The question is which of 10 crystals of space group P6/mmm has a density of states near the Fermi level of 0.83 states/eV per atom, within 0.04 states/eV per atom. The density of states near the Fermi level is calculated with PBE in SIESTA, for one candidate at a time.

For each candidate, the mean nearest-neighbour distance is already known from earlier calculations. The following table gives these values.

| candidate | mean nearest-neighbour distance (Å) |
|---|---|
| LaAl3Pd2 | 2.762 |
| HfB2 | 2.052 |
| ZrB2 | 2.072 |
| CaPd5 | 2.755 |
| LuB2 | 2.123 |
| LaOs3Sn2 | 2.822 |
| Ti | 2.710 |
| VB2 | 1.926 |
| TiB2 | 1.967 |
| LaNi3Sn2 | 2.714 |

The choice is guided by earlier results. For crystals of space group P6/mmm, those with a larger mean nearest-neighbour distance mostly show a higher density of states near the Fermi level.

LaNi3Sn2 is the first candidate. Its density of states near the Fermi level is 1.02 states/eV per atom.

The value is too high. So the search moves to a smaller mean nearest-neighbour distance. The next candidate is Ti (2.710 Å), which gives 0.95 states/eV per atom.

The result is too high. The next candidate is LuB2, with a smaller mean nearest-neighbour distance of 2.123 Å. It gives 0.28 states/eV per atom.

The wanted mean nearest-neighbour distance lies between 2.123 Å and 2.710 Å, judging by the results and the rule that guided the search. No untried candidate falls in this range. The search therefore ends here, after three runs. The closest value was 0.95 states/eV per atom, for Ti.